Here we have 10 crystals of four elements, and we want the one whose maximum zone-centre phonon frequency without LO shift is 773.24 cm⁻¹, within 20.00 cm⁻¹. We'll compute maximum zone-centre phonon frequency without LO shift candidate by candidate with PBE in GPAW 26.7.0.

Earlier calculations give us the mean nearest-neighbour distance for each candidate, listed here:

| candidate | structure | mean nearest-neighbour distance (Å) |
|---|---|---|
| SnPbTeS | Pmmn | 2.99 |
| KNaHI | P4mm | 2.65 |
| AlPbAsSe | P4/mmm | 2.87 |
| Cs2NaYF6 | Fm-3m | 2.42 |
| MnGaFePt | F-43m | 2.59 |
| AlGaBiP | Pmm2 | 2.52 |
| InBSbAs | Pmm2 | 2.30 |
| LaAgTeO | P3m1 | 2.48 |
| CsY2AsC | P4mm | 2.74 |
| Sr2HfSnO6 | I4/m | 2.19 |

Looking at earlier results for crystals of four elements, we see that a larger mean nearest-neighbour distance usually comes with a lower maximum zone-centre phonon frequency without LO shift. That tells us where to look. The first candidate is SnPbTeS, which gives 160.89 cm⁻¹. This is too low. A crystal with a smaller mean nearest-neighbour distance is next. This is InBSbAs, with a mean nearest-neighbour distance of 2.30 Å. It gives 617.88 cm⁻¹. Since the result is below the target, we pick Sr2HfSnO6 with its smaller mean nearest-neighbour distance of 2.19 Å. That gives 769.02 cm⁻¹. This one meets the target of 773.24 cm⁻¹ within the tolerance, which makes it the crystal we were after.